Objective: find the pressure at which the lattice parameter a of Li8HfO6 (R-3) reaches 5.392 Å, within 0.009 Å. Method: PBEsol calculations in VASP. Runs are available only at the following settings: 0, 3, 6, 9 and 12 GPa.

The search starts at 12 GPa, which gives 5.265 Å. Value so far: too low. Known behaviour: pressure usually shortens the lattice parameters. Next setting: 9 GPa, result 5.303 Å.

The last two runs, joined by a straight line, give an estimate of about 2.0 GPa. The next run is at 3 GPa, the nearest setting available, and gives 5.390 Å. This is within tolerance of the target, and the search ends.